## A target minimum direct gap among crystals of three elements

The aim is to find, among 14 crystals of three elements, one whose minimum direct gap comes to 3.94 eV, within 0.10 eV. I ran optB88-vdW in VASP for one candidate at a time. All structures come from an earlier relaxation with r2SCAN, and I used them as they were.

I already had the mean atomic mass of each candidate. The list follows.

\begin{tabular}{lrr}
\hline
candidate & structure & mean atomic mass (u) \\
\hline
AlWO4 & C2/m & 45.8 \\
LaTaO4 & P2/c & 64.0 \\
YScO3 & Cm & 36.4 \\
Sc2Si2O7 & C2/m & 23.5 \\
Zn2Cd3Te5 & R3m & 110.6 \\
AlPO4 & I-4 & 20.3 \\
LaLuSe3 & Pnma & 110.2 \\
GaAlN2 & P-4m2 & 31.2 \\
MgCdTe2 & Pmc2\_1 & 98.0 \\
SiGeO4 & P321 & 27.5 \\
AlIn2N3 & Immm & 49.8 \\
V2MoO8 & Cmm2 & 29.6 \\
Rb3NbO8 & I-42m & 39.8 \\
Zn5PbSe6 & P3m1 & 84.0 \\
\hline
\end{tabular}

The choice of candidates follows earlier results for crystals of three elements: there, those whose mean atomic mass is higher mostly have a minimum direct gap that is smaller.

For the first candidate, V2MoO8, I obtained 1.41 eV. Since the result was too low, the next candidate needed a lower mean atomic mass. I chose AlPO4, with 20.3 u, and got 5.73 eV. Following a straight line through the last two results leads to a mean atomic mass of about 24.2 u. I ran Sc2Si2O7, the nearest remaining candidate at 23.5 u, and obtained 4.55 eV. The result was above the target, so the next run was SiGeO4, with its higher mean atomic mass of 27.5 u. It gave 3.91 eV. Since this result is within the tolerance, I stopped here. This is the crystal the search was for.